### Screening crystals that contain indium by formation energy

Which of 13 crystals that contain indium has a formation energy of -1.445 eV/atom, within 0.080 eV/atom? We calculate the formation energy for one candidate at a time, using r2SCAN+D3(BJ) in the unnamed code. We start from values found in earlier calculations. The following table gives the mean nearest-neighbour distance for each candidate.

| candidate | structure | mean nearest-neighbour distance (Å) |
|---|---|---|
| In2SeS | R3m | 2.5827 |
| In4TeSeC2 | R3m | 2.3358 |
| Sr4In2PN | Amm2 | 2.8283 |
| Y5In3O12 | P1 | 2.1753 |
| In3SbAsP | Pmm2 | 2.6183 |
| InAg6Sn | P4/mmm | 2.9183 |
| In5AsP4 | Imm2 | 2.5531 |
| In2CdSiO6 | P-6m2 | 1.9286 |
| YScInN3 | P3m1 | 2.3105 |
| InS | rock salt | 2.8032 |
| InCuAg2 | P-6m2 | 2.7389 |
| In8Se5S3 | P3m1 | 2.5976 |
| InS | C2/m | 2.5463 |

For crystals that contain indium, earlier results suggest a pattern. Where the mean nearest-neighbour distance is larger, the formation energy is mostly higher as well. We let this guide the search.

The search opens with InCuAg2, whose formation energy turns out to be 0.142 eV/atom.

We are above the target, so the next crystal should have a smaller mean nearest-neighbour distance. YScInN3 fits, with 2.3105 Å, and gives -1.403 eV/atom.

This crystal meets the target of -1.445 eV/atom. The search took two runs.